# Finding the biaxial strain in the (11-20) plane that gives Si2C3 (R3m) the wanted volume per atom

We look for the biaxial strain in the (11-20) plane that gives Si2C3 (R3m) a volume per atom of 9.43 Å³, within 0.03 Å³, using PBEsol calculations in Quantum ESPRESSO. Keep in mind that calculations are possible at -3, -2, -1 and 0 % only.

At -3 %, the first run gives 9.23 Å³. So far the result is too low, and it is known that stretching a crystal usually gives it more volume. The search therefore continues with -2 % and obtains 9.38 Å³. That moved in the right direction, though not far enough. Going further, to -1 %, gives 9.53 Å³. Between the neighbouring settings -2 % and -1 %, the results bracket 9.43 Å³, yet both miss the tolerance. Of the two, -2 % comes closest with 9.38 Å³. Interpolating linearly, the target would be reached near -1.7 %.